### Biaxial strain in the (001) plane and the strain normal to the plane of MgCdCu4Si2Se8 (Pm)

The aim is to find the biaxial strain in the (001) plane at which the strain normal to the plane of MgCdCu4Si2Se8 (Pm) reaches -3.5 %, within 0.3 %. Calculations with CHGNet 0.3.0 in the chgnet package are used to answer this. Calculations are available only at -2, -1, +1 and +2 %, so the question can be answered only for these settings.

For the first run, at +1 %, the value obtained is -1.7 %. As the result is too high and a crystal that is stretched in a plane usually gets thinner across it, the search moves to +2 %. That run gives -3.3 %. With this value inside the tolerance, no further runs are needed.